This entry searches 11 crystals that contain lead for one with a formation energy of -1.082 eV/atom, allowing 0.090 eV/atom. I calculate candidates in turn with r2SCAN+rVV10, using the unnamed code. Here is the mean atomic mass of each candidate, known beforehand.

```json
[
  {"candidate": "Nb6PbO16", "structure": "Amm2", "mean atomic mass (u)": 44.37},
  {"candidate": "HfTiPb2O6", "structure": "P4mm", "mean atomic mass (u)": 73.68},
  {"candidate": "SnPbBr4", "structure": "P4/nmm", "mean atomic mass (u)": 107.59},
  {"candidate": "ZrTiPb2O6", "structure": "I4/m", "mean atomic mass (u)": 64.95},
  {"candidate": "PbO", "structure": "P6_3mc", "mean atomic mass (u)": 111.60},
  {"candidate": "PbH22C16Br6N2F2", "structure": "P-1", "mean atomic mass (u)": 19.73},
  {"candidate": "RbPb2AsBr2", "structure": "P-6m2", "mean atomic mass (u)": 122.43},
  {"candidate": "SiSn2PbO8", "structure": "Cmmm", "mean atomic mass (u)": 50.06},
  {"candidate": "NbPb2BiO6", "structure": "Amm2", "mean atomic mass (u)": 81.23},
  {"candidate": "HgPbS2", "structure": "I4/mcm", "mean atomic mass (u)": 117.98},
  {"candidate": "SiPbBi2", "structure": "R3m", "mean atomic mass (u)": 163.31}
]
```

Among crystals that contain lead, the mean atomic mass and the formation energy have mostly risen together in earlier results: where the mean atomic mass is higher, the formation energy is usually higher. The search uses this as a guide. The calculation for NbPb2BiO6, the first candidate, gives -1.820 eV/atom. Since the value is too low, a higher mean atomic mass is needed. SnPbBr4 has 107.59 u and gives -0.997 eV/atom. With this, the crystal that meets the target of -1.082 eV/atom is found, and the search ends.